### Matching a required band gap within crystals that contain magnesium

We search 12 crystals that contain magnesium for one with a band gap of 3.49 eV to within 0.09 eV, computing each candidate in turn with HSE06@PBE in GPAW 26.7.0. The structures used here were obtained from an earlier relaxation with LDA. The table lists each candidate with its known mean atomic mass.

```
candidate,structure,mean atomic mass (u)
MgZn2S3,P3m1,41.9
Mg2Zn3O5,Cm,32.5
MgSnO3,R-3,38.2
Mg2SO,I-42d,24.2
Mg5Zn3Te2Se6,P1,65.4
Mg3ZnTeSe3,P1,62.9
MgCd3O4,P3m1,53.2
KMgSb,P4/nmm,61.7
Mg4CdHgO6,P2/m,42.2
MgCdTe2,P3m1,98.0
MgTe,P6_3/mmc,76.0
MgCdS2,P3m1,50.2
```

For crystals that contain magnesium, a smaller band gap has mostly been found together with a higher mean atomic mass, and the selection relies on this. We start with KMgSb, which gives 1.95 eV. The result falls short of the target. We turn to Mg2Zn3O5, whose mean atomic mass is lower at 32.5 u, and obtain 3.48 eV. The search concludes with this crystal, which matches the target.